At which pressure does the mean nearest-neighbour distance of Al5Cu4Ag3 (Cmm2) come to 2.49 Å, within 0.01 Å? We answer this with PBEsol calculations in VASP. Calculations are available only at 0, 5, 10 and 20 GPa.

A first run at 0 GPa returns 2.52 Å. It is known that pressure usually brings the atoms closer together. As the result was too high, the search moved to 10 GPa and obtained 2.47 Å. Drawing a straight line through the last two results gives about 6.0 GPa for the target. At 5 GPa, the nearest setting available, the result is 2.49 Å. The target of 2.49 Å is thus met within the tolerance, and the search stops here.

In order of execution, the runs are as follows.

```
pressure (GPa)  mean nearest-neighbour distance (Å)
0                                              2.52
10                                             2.47
5                                              2.49
```